Which of 11 crystals of space group P-1 that contain oxygen reaches a minimum direct gap of 3.08 eV, within 0.10 eV? To answer this, the minimum direct gap is computed with mBJ in VASP 6.6.1 for one candidate at a time. The geometries entering the workflow had already been relaxed using PBE, not the method of the property calculations.

Already known for every candidate, the mean atomic mass is given in the following table.

```
candidate  mean atomic mass (u)
Cd2B2O5                   36.27
Y5Al3O12                  35.87
Bi3AsO7                   73.99
MnAlO3                    25.98
ZnAgP2HO7                 29.02
TaBi3O7                   83.63
Pb2B2O5                   57.34
NaZnP2HO7                 21.94
Bi3PO7                    69.99
Hg2B2O5                   55.87
Bi3SbO7                   78.24
```

The choice is guided by earlier results for crystals of space group P-1 that contain oxygen, where the minimum direct gap is mostly smaller when the mean atomic mass is higher.

Beginning with Cd2B2O5, the workflow obtains a minimum direct gap of 4.71 eV. Since the result lies above the target, a crystal with a higher mean atomic mass is taken next: Pb2B2O5, at 57.34 u, which gives 4.14 eV. This is too high, so the next candidate should have a higher mean atomic mass. The choice is Bi3AsO7, whose mean atomic mass is 73.99 u, and it gives 3.12 eV. This crystal is therefore the one the search was looking for, and the search ends after three runs.